Crystals of four elements: identification of a crystal with a target formation energy

Which of 11 crystals of four elements has a formation energy of -2.41 eV/atom within 0.09 eV/atom? Candidates are calculated one after the other with MACE-MPA-0 in MACE. Values of mean nearest-neighbour distance for each candidate, from earlier calculations, are listed below.

```
candidate,structure,mean nearest-neighbour distance (Å)
Al6AsP2N3,P3m1,2.056
MgAu2Sn2Pb,R3m,2.846
YSc2Al2As5,R3m,2.700
MgSnSeC,Amm2,2.285
Ba2YCu3O6,P4/mmm,2.097
ScGa2InO6,Imm2,2.000
Sr2Zr2TeSe5,Amm2,2.824
Ta4Sb3AsO16,P2,1.952
Ta4NbMo3C4,Pm,2.159
Ta3Nb3CN5,Cm,2.197
Cd3Ni2Ag2Sn3,Pm,2.706
```

For crystals of four elements, earlier results indicate that a larger mean nearest-neighbour distance mostly goes with a higher formation energy. The next candidate is chosen on this basis. The first candidate is MgSnSeC. Its formation energy comes out as 0.03 eV/atom. Too high. Moving to a smaller mean nearest-neighbour distance, the next run is Ta4Sb3AsO16 (mean nearest-neighbour distance 1.952 Å), with a result of -2.39 eV/atom. This crystal is the one sought, and the search ends.